In this part we want to find the pressure at which the density of LiZnN (half-Heusler) reaches 5.486 g/cm³, within 0.020 g/cm³. To answer this we ran calculations with LDA in SIESTA 5.4.2. Our choice was restricted to the settings we could actually run, which were 0, 5, 10 and 15 GPa.

The run at 0 GPa comes out at 5.168 g/cm³. Since pressure raises the density and our value was too low, it made sense to try 10 GPa next. That run gave 5.486 g/cm³. This meets the target of 5.486 g/cm³ within the tolerance, which ends the search.